### Identifying a crystal with a prescribed ionisation energy among films that contain sulfur

Calculations with PBEsol in the unnamed code are used to find, among 13 films that contain sulfur, a crystal with an ionisation energy of 5.429 eV, within 0.080 eV. The candidates are treated one at a time.

Earlier calculations provide the band gap for every candidate. These values are collected below.

| candidate | crystal structure | film | band gap (eV) |
|---|---|---|---|
| Li3PS4(100) | I-42m | 5.5 Å | 2.7 |
| Mg2Zn3S5(11-20) | R3m | 5.8 Å | 2.8 |
| MgZn4S5(100) | Imm2 | 5.7 Å | 2.5 |
| ScInS2(11-20) | P6_3/mmc | 7.3 Å | 1.3 |
| SrSnS2(010) | P2_1/c | 11.7 Å | 1.4 |
| KBiS2(11-20) | R-3m | 10.2 Å | 1.2 |
| GeSnSeS(11-20) | R3m | 4.0 Å | 1.1 |
| PdS2(010) | Pbca | 5.6 Å | 0.7 |
| Cd3Hg2SeS4(100) | I-4m2 | 6.3 Å | 1.0 |
| Zn2Cd3Te3S2(11-20) | R3m | 8.5 Å | 1.5 |
| MgCdSeS(11-20) | P3m1 | 8.3 Å | 2.3 |
| Pb7Se2S5(100) | C2/m | 8.2 Å | 1.0 |
| Ca6Zn4S5F10(11-20) | – | 10 Å, Zn at the surface | 2.5 |

In selecting candidates, use is made of the observation, based on earlier results for films that contain sulfur, that a larger band gap is mostly associated with a higher ionisation energy. Starting with Li3PS4(100), the calculated ionisation energy is 5.697 eV. Since the result exceeds the target, the next candidate is chosen with a smaller band gap. This is MgZn4S5(100), with a band gap of 2.5 eV, and its calculation yields 6.019 eV. This departs from the rule of thumb: the result for MgZn4S5(100) lies further from the target, so factors other than the band gap must also play a part. To lower the result, a candidate with a smaller band gap is selected, namely MgCdSeS(11-20) (2.3 eV). It yields 6.271 eV. Against the expected tendency, MgCdSeS(11-20) takes the value further from the target. Evidently, the band gap does not determine the outcome on its own. Since the result exceeds the target, the next candidate is chosen with a smaller band gap. This is Zn2Cd3Te3S2(11-20), with a band gap of 1.5 eV, and its calculation yields 5.455 eV. This crystal is therefore the one that was sought, and the search ends after four runs.